# How to pick, from crystals of space group Pnnm, a crystal with a chosen Young's modulus

Using PBEsol in VASP 6.6.1, we calculate the Young's modulus of one candidate at a time, looking among 12 crystals of space group Pnnm for one that gives 285.6 GPa within 10.0 GPa.

The following table collects the mean nearest-neighbour distance of each candidate from earlier calculations.

| candidate | mean nearest-neighbour distance (Å) |
|---|---|
| InTe | 2.8637 |
| RuSe2 | 2.4399 |
| OsSe2 | 2.4488 |
| MgCl2 | 2.4759 |
| OsAs2 | 2.4415 |
| OsS2 | 2.3171 |
| CaBr2 | 2.8699 |
| RuAs2 | 2.4345 |
| RuSb2 | 2.6148 |
| RuBi2 | 2.7012 |
| FeTe2 | 2.5153 |
| RuP2 | 2.2704 |

Among crystals of space group Pnnm, earlier results show that the Young's modulus is mostly lower when the mean nearest-neighbour distance is larger. This guides our choice of candidate.

Our first calculation is for RuSe2, with a result of 221.3 GPa. Too low. The next candidate should have a smaller mean nearest-neighbour distance, so we take OsS2, at 2.3171 Å, and get 314.6 GPa. To bring the value down toward the target, we try RuAs2, with a larger mean nearest-neighbour distance of 2.4345 Å. The result is 281.0 GPa. We are now close enough to the target of 285.6 GPa, and this crystal is the one we wanted.